Among 12 crystals of four elements, I looked for one with a bulk modulus of 201.15 GPa, give or take 9.00 GPa. Each candidate was calculated separately with PET-MAD-S 1.6 in UPET. These are the volume per atom values from earlier calculations, one per candidate:

```
candidate   structure  volume per atom (Å³)
CdHgSeS          Pmm2                 27.50
NbMoCN         P6_3mc                 10.76
Zr2HfCN2         Immm                 12.29
Ba2Ag2SeC       P-6m2                 25.55
TaVCN              Cm                 10.09
Cs2Rb2PBr        R-3m                 49.05
Sc2AlInN4         R3m                 10.84
AlIn4Sb2P3        R3m                 28.02
GaIn2BiSb2         Cm                 33.93
GaCuTeS          Amm2                 22.96
Ta3WMo4N4        P4mm                 12.27
ScInBiN3         I4mm                 13.73
```

For crystals of four elements, earlier results suggest that those with a larger volume per atom mostly have a lower bulk modulus. That helps narrow down which candidate to try.

The first calculation is for Ba2Ag2SeC. It gives 41.21 GPa.

Too low. Moving to a smaller volume per atom, the next candidate is TaVCN (10.09 Å³), which gives 271.34 GPa.

Drawing a straight line through the previous two points, the target should be near a volume per atom of 14.81 Å³. The nearest remaining candidate is ScInBiN3, at 13.73 Å³, which gives 124.75 GPa.

A straight-line fit to the last two points suggests a volume per atom of about 11.83 Å³. That makes Ta3WMo4N4 (12.27 Å³) the best remaining pick, and it comes out at 256.24 GPa.

That's too high, so next is a crystal with a larger volume per atom: Zr2HfCN2, at 12.29 Å³. It gives 205.10 GPa.

This one meets the target of 201.15 GPa, so the search ends here after five runs.